## Target lattice parameter c of CdCuSn2O4 (P4mm): scan over pressure

The question was at which pressure the lattice parameter c of CdCuSn2O4 (P4mm) would come to 8.051 Å, with a tolerance of 0.030 Å. Calculations with optB88-vdW in SIESTA were used to answer it. Runs could be carried out only at 0, 1, 2 and 3 GPa.

Starting at 0 GPa, the calculation returned 8.546 Å. The value at that point was too high. Since pressure usually shortens the lattice parameters, the next run used 2 GPa, which gave 8.109 Å. Going further in the same direction, we ran the calculation at 3 GPa and obtained 7.954 Å. Both 2 GPa and 3 GPa were run, and their results bracketed 8.051 Å without either falling inside the tolerance. The nearer one was 2 GPa, which gave 8.109 Å. Joining the two results by a straight line suggested that the target would be met at about 2.4 GPa.